For Hf8C3N3 (C2/m), the biaxial strain in the (001) plane is varied until the in-plane stress equals −9.85 GPa within 0.90 GPa. Each run uses PBEsol in VASP. The available settings are restricted to -2, -1, +1 and +2 %.

The first run, at +2 %, gives 8.12 GPa. The current value is too high. Since more stretching needs more tensile stress, the next run moves to −1 %, which gives −4.38 GPa. The last two runs define a straight line that meets the target at about −2.3 %. At −2 %, the nearest setting available, the result is −9.31 GPa. With this result inside the tolerance of the target, the search is complete.